PBE calculations in Quantum ESPRESSO, one candidate at a time, seek an effective hole mass of 1.157 mₑ (within 0.050 mₑ) among 11 crystals of four elements.

The table lists the minimum direct gap of each candidate, as obtained in earlier calculations.

| candidate | structure | minimum direct gap (eV) |
|---|---|---|
| Sc2InBN4 | P2/m | 1.3 |
| Zn3Cd2Se2S3 | R3m | 0.7 |
| AlGa2In2N5 | C222_1 | 0.7 |
| Sr2HfSnO6 | P4/m | 3.7 |
| ZrHfGe2O8 | C2/m | 1.4 |
| LaYSc2O6 | R32 | 4.0 |
| Mg2Zn2SeS3 | P3m1 | 1.8 |
| Y2HfTiO7 | Cm | 4.3 |
| LaScAl2O6 | I-42m | 3.1 |
| Zn2CdTeS2 | Imm2 | 0.6 |
| ZnBe3Te2S2 | R3m | 1.7 |

Among crystals of four elements, those with a larger minimum direct gap have mostly had a larger effective hole mass in earlier results, and the choice of candidates follows this.

The first candidate is Sc2InBN4, with an effective hole mass of 0.620 mₑ.

This is too low, so a crystal with a larger minimum direct gap comes next: LaScAl2O6, with 3.1 eV. It gives 1.076 mₑ.

The last two results, joined by a straight line, reach the target at a minimum direct gap of about 3.4 eV. Of the remaining crystals, Sr2HfSnO6 with 3.7 eV is closest. It gives 1.175 mₑ.

The value falls inside the tolerance, so the search stops with this crystal.